## Pressure as a route to a target Poisson's ratio in Cr (bcc)

The pressure is varied until the Poisson's ratio of Cr (bcc) comes to 0.303, within 0.001. The runs use PBEsol in VASP 6.6.1. The search is limited to the settings 0, 2, 4, 6 and 8 GPa, since runs are possible there and nowhere else.

Starting at 6 GPa, the calculation gives 0.308. This is above the target, and one run cannot tell which way to move. A second run at 2 GPa gives 0.303. That lies within the tolerance around the target of 0.303. The search stops here.